**AlN (wurtzite): finding the right thickness of a film with (10-10) faces for a target mean nearest-neighbour distance**

What thickness of a film with (10-10) faces puts the mean nearest-neighbour distance of AlN (wurtzite) at 1.80 Å? Within 0.01 Å is good enough. We try settings one by one with LDA in CP2K. The choices are 8.1, 10.8, 13.5 and 16.2 Å. Those are the only settings we can run.

The first run is at 10.8 Å, and it gives 1.82 Å. We're above the target. Which way to move? One run can't say. So we try 13.5 Å, and get 1.83 Å.

Wrong way. Other side, then: 8.1 Å. There we get 1.80 Å. This one is within the tolerance. So we are finished. It took three runs.